### Search over biaxial strain in the (010) plane for a chosen density of Ta3Mo5 (Pmmm)

We want the biaxial strain in the (010) plane at which Ta3Mo5 (Pmmm) has a density of 13.385 g/cm³, to within 0.040 g/cm³. To find it we run PBEsol in VASP at several settings. The setup allows runs at -3, -1.5, 0, +1.5 and +3 % and at nothing in between.

Starting point: 0 %, which gives 13.180 g/cm³.

The value so far is too low. Since stretching a crystal usually lowers its density, the next setting to try is −3 %, which gives 13.595 g/cm³.

From the last two runs, a straight line predicts the target at roughly −1.5 %. The nearest setting on offer is −1.5 %. It yields 13.389 g/cm³.

This is within the tolerance, and the search is complete after three runs.

For reference, here are all the runs from this entry, in the order they were done.

| strain (%) | density (g/cm³) |
|---|---|
| 0 | 13.180 |
| −3 | 13.595 |
| −1.5 | 13.389 |